This record addresses the following question: at which pressure does the mean nearest-neighbour distance of HfN (rock salt) reach 2.220 Å, within 0.002 Å? The answer is determined by calculations with LDA in VASP 6.6.1. Calculations are available only at the following settings: 0, 5, 10 and 20 GPa.

The run at 10 GPa, the first of the series, gives 2.209 Å.
As pressure usually brings the atoms closer together, and the value obtained so far was too low, the search continued with 0 GPa. The result was 2.231 Å.
A straight line through the last two runs reaches the target at about 5.0 GPa. The nearest available setting is 5 GPa, which gives 2.220 Å.
The search is complete. The setting 5 GPa gives 2.220 Å, within the tolerance.